Among 13 silicon vacancies, which one reaches a defect formation energy of 3.0 eV, to within 0.5 eV? Candidates are calculated one by one with PBE in Quantum ESPRESSO.

The outward shift of the neighbours of each candidate is known from earlier calculations and is listed below.

```
candidate    crystal structure                                                     defect  mean outward shift of neighbours (Å)
V3Si                     Pm-3n                               Si vacancy, cell of 31 atoms                                  0.04
SrPtSi                   P2_13                               Si vacancy, cell of 23 atoms                                  0.01
TiWSi4                    F222  Si vacancy (next to 5 Si, 3 Ti and 2 W), cell of 35 atoms                                 −0.04
Ta5Si3                P6_3/mcm                               Si vacancy, cell of 31 atoms                                 −0.01
Si3GeO8                   Cmmm                 Si vacancy (site 1 of 2), cell of 23 atoms                                  0.13
HfTiSi2O8                I-4m2                 Si vacancy (site 1 of 2), cell of 35 atoms                                  0.22
Ti8Si7Ge                  P2/m                 Si vacancy (site 3 of 5), cell of 31 atoms                                 −0.02
Si                        Ia-3                               Si vacancy, cell of 31 atoms                                 −0.40
ZrHfSi2O8                I-4m2                 Si vacancy (site 2 of 2), cell of 35 atoms                                  0.08
Si3GeSn2N8                  Pm                 Si vacancy (site 2 of 3), cell of 27 atoms                                  0.10
Si4GeSnN8                   Pm                 Si vacancy (site 1 of 4), cell of 27 atoms                                  0.02
MnSiO4                    Cmmm                               Si vacancy, cell of 35 atoms                                  0.18
Pd3Pt3Si2Ge              P-62m                               Si vacancy, cell of 26 atoms                                 −0.06
```

For silicon vacancies, earlier results suggest that a larger outward shift of the neighbours mostly goes with a higher defect formation energy, and the choice of candidates follows this. I start with the Si vacancy in ZrHfSi2O8, which gives 14.8 eV. Too high, so I pick the Si vacancy in Pd3Pt3Si2Ge, whose outward shift of the neighbours is smaller at −0.06 Å. Its result is 2.9 eV. That matches the target of 3.0 eV, and the search stops after two runs.